For HfSn2S6 (C2/m), we searched for the pressure that brings the change in volume per atom to -11.34 %, allowing a deviation of 0.40 %, using PBE+D3(BJ) as implemented in GPAW 26.7.0. Runs are available at 1.5, 3, 4.5 and 6 GPa and at no other settings.

A first run at 4.5 GPa returns -9.52 %. Since the result is too high and one run alone does not show the direction, a second run followed at 6 GPa. It yields -11.48 %. The result falls within the tolerance, so this setting is the one we keep. For exactly -11.34 %, interpolating between the runs gives a setting of about 5.89 GPa.